An effective hole mass of 0.434 mₑ, within 0.100 mₑ, is wanted from one of 12 crystals of space group Pmn2_1. Calculations with PBE in VASP test the candidates one after another. Earlier calculations give the band gap of each candidate:

\begin{tabular}{lr}
\hline
candidate & band gap (eV) \\
\hline
OsTeSe & 0.66 \\
MgMnTe2 & 0.59 \\
In2PCl & 0.47 \\
Li3AsO4 & 4.17 \\
TaNbSe5 & 0.67 \\
TiSiO4 & 1.64 \\
SrSn2PbO6 & 1.24 \\
Li3SbO4 & 2.73 \\
Li3PO4 & 5.92 \\
GaAlSb2 & 0.44 \\
In2TeSe & 0.64 \\
Li3BiO4 & 1.36 \\
\hline
\end{tabular}

For crystals of space group Pmn2_1, earlier results show that a larger band gap mostly goes with a larger effective hole mass. This guides the choice.

1. Li3SbO4 is tried first. Its effective hole mass is 1.216 mₑ.
2. The value is too high. Next comes Li3BiO4, whose band gap is smaller, at 1.36 eV. It gives 1.095 mₑ.
3. Since the value is too high, the next candidate has a smaller band gap. That is GaAlSb2, with 0.44 eV. Its result is 0.075 mₑ.
4. Assuming a straight line through the last two results, the target lies at a band gap of about 0.76 eV. We pick TaNbSe5, whose band gap of 0.67 eV is closest, and get 0.658 mₑ.
5. We need to come down, so we choose In2PCl, whose band gap is smaller, at 0.47 eV. This gives 0.499 mₑ.

That matches the target of 0.434 mₑ. The search ends here.